# Finding the biaxial strain in the (0001) plane that gives GaAsO4 (P3_121) the wanted density

Let's find which biaxial strain in the (0001) plane brings the density of GaAsO4 (P3_121) to 3.992 g/cm³, within 0.010 g/cm³. The calculations use PBE in VASP. The set of possible runs is limited to -2, -1, 0, +1 and +2 %.

We start at 0 % and get 3.936 g/cm³. The value so far is too low. We know that stretching a crystal usually lowers its density, so the next setting should lie on the side that corrects this. That points to -2 %, which gives 4.056 g/cm³. A linear estimate from the last two points puts the target near -0.9 %. So we go to -1 %, the closest available setting, and get 3.995 g/cm³. So the result falls within the tolerance, and the search is finished after three runs.